Selection of crystals that contain copper with a given density

The aim is to find, among 14 crystals that contain copper, one with a density of 10.7 g/cm³ within 0.3 g/cm³. Candidates are calculated one after the other with PBEsol in VASP.

The following table lists the mean atomic mass of each candidate, which is already available.

| candidate | mean atomic mass (u) |
|---|---|
| MgCu2SiSe4 (I-42m) | 61.92 |
| InCu (CsCl type) | 89.18 |
| CuAgPdBi (F-43m) | 121.70 |
| Al2Ni5Cu (I4/mmm) | 51.37 |
| Al5CuRu2 (Pmm2) | 50.07 |
| K2Cu2TeSe (P4mm) | 68.64 |
| Ba2CuS3 (P-6) | 72.40 |
| ScGaCu2O4 (P-3m1) | 38.22 |
| Zn4NiCu3 (I4/mmm) | 63.86 |
| Cu4Ag3 (I4/mmm) | 82.54 |
| Zr3Al3NiCu2 (P-62m) | 60.04 |
| Cu2NCl (P3m1) | 44.14 |
| AlCu2Sn (P-6m2) | 68.20 |
| Be2AlCuS4 (I-42m) | 29.60 |

Since earlier results for crystals that contain copper mostly pair a higher mean atomic mass with a higher density, the candidates are chosen accordingly.

The first candidate is Cu2NCl, with a density of 5.2 g/cm³.

Below the target, the search moves to a higher mean atomic mass and takes InCu (89.18 u). This gives 8.8 g/cm³.

A linear estimate from the last two results places the target near a mean atomic mass of 112.95 u. The closest remaining candidate is CuAgPdBi, at 121.70 u, with 11.6 g/cm³.

After three runs, the search was closed without finding the sought crystal. The results indicate that a match requires mean atomic mass from 89.18 u to 121.70 u. None of the candidates not yet computed lies within these bounds. The best result was 11.6 g/cm³, obtained for CuAgPdBi.